The question is which of 12 nitrogen-doped crystals that contain oxygen has a maximum gap near the Fermi level of 4.410 eV, within 0.090 eV. I calculate the maximum gap near the Fermi level with PBEsol in VASP 6.6.1, one candidate at a time. The candidates and their changes in volume per atom, taken from earlier calculations, are listed below.

| candidate | crystal structure | defect | change in volume (%) |
|---|---|---|---|
| TiSiO4 | Cmmm | N-doped, cell of 24 atoms | 0.618 |
| MgZn5O6 | P3m1 | N-doped, cell of 36 atoms | −0.111 |
| Zn2Al3InO8 | Cm | N-doped, cell of 28 atoms | 0.338 |
| MgTiO3 | C2/m | N-doped, cell of 30 atoms | 0.446 |
| Ba2ScTaO6 | Pmm2 | N-doped, cell of 40 atoms | 0.223 |
| SiO2 | rutile | N-doped, cell of 24 atoms | 0.863 |
| LiTaO3 | Cmcm | N-doped, cell of 30 atoms | 0.557 |
| ScInCu2O4 | P-3m1 | N-doped, cell of 32 atoms | 0.312 |
| La2O3 | P-3m1 | N-doped, −1% biaxial strain in the (0001) plane, cell of 30 atoms | 0.474 |
| BaSrTi2O6 | P4mm | N-doped, cell of 30 atoms | 0.644 |
| Zr3HfO8 | Pmm2 | N-doped, cell of 24 atoms | 0.595 |
| Cu2O | P4_2/nnm | N-doped, +0.8% biaxial strain in the (001) plane, cell of 24 atoms | −0.431 |

Among nitrogen-doped crystals that contain oxygen, a larger change in volume per atom has mostly gone with a larger maximum gap near the Fermi level in earlier results, so I chose the next candidate on that basis. First run: N-doped MgZn5O6, giving 0.751 eV. That is too low, so the next candidate should have a larger change in volume per atom. I chose N-doped BaSrTi2O6, whose change in volume per atom is 0.644 %. It gives 0.968 eV. Since the result is below the target, I picked a crystal with a larger change in volume per atom: N-doped SiO2, at 0.863 %. It gives 4.349 eV. This crystal meets the criterion, so I stopped after three runs.